## Screening crystals of space group C222 by transverse speed of sound

To find which of 11 crystals of space group C222 comes within 0.10 km/s of a transverse speed of sound of 4.35 km/s, I ran PET-OMat-S in UPET for one candidate at a time. Below is the mean atomic mass of each candidate, which is already known.

```
candidate   mean atomic mass (u)
NiCuSn8                   107.19
NiAgSn8                   111.62
ZrTa2Si6                   69.07
Ga6AsP5                    54.01
Zr2NbGe6                   79.01
TiVW2N2                    82.42
ZrTiMo2O8                  38.25
NiAuSn8                   120.53
W2MoSi6                    70.24
ZrTaNb2Si8                 56.89
Fe3CoB4                    33.71
```

For crystals of space group C222, earlier results show a lower transverse speed of sound mostly in those with a higher mean atomic mass. The search follows this.

For NiAuSn8, the first candidate, the result is 1.40 km/s.

The value is too low, so a lower mean atomic mass is needed. ZrTiMo2O8, at 38.25 u, gives 2.92 km/s.

That is too low, so the next candidate has a lower mean atomic mass: Fe3CoB4, at 33.71 u. It gives 4.35 km/s.

That meets the target of 4.35 km/s, and the search stops after three runs.